Of 14 crystals that contain indium, one was sought with an effective electron mass of 0.06 mₑ, within 0.01 mₑ. The effective electron mass was calculated candidate by candidate, using PBE in SIESTA 5.4.2. For each candidate the band gap had been calculated before. The table gives these values.

```
candidate            band gap (eV)
Al3Ga2In3As6P2 (Pm)           0.59
GaInBP3 (Cm)                  0.32
Li3AlGaInO6 (Cm)              3.03
In2HgSe4 (I-4)                0.65
GaInBN3 (Cm)                  1.32
ScAlIn2O6 (R3)                2.26
GaIn2P3 (Cc)                  0.75
Sc2GaInS6 (P-3m1)             0.41
RbMgInP2 (P-4m2)              0.79
YScIn2N4 (Cm)                 0.98
YGa2InN4 (Cm)                 0.57
ScGa2In3N6 (Cm)               0.72
YInO3 (R32)                   2.36
AlInCdO4 (R3m)                0.92
```

The next candidate was chosen using earlier results for crystals that contain indium, in which a larger band gap mostly came with a larger effective electron mass.

The search began with Li3AlGaInO6. Result: 0.41 mₑ. The last result was above the target. Next was Al3Ga2In3As6P2, chosen for its smaller band gap of 0.59 eV, and it gave 0.05 mₑ. Its result lay within the tolerance, so this was the crystal looked for. The search ended after two runs.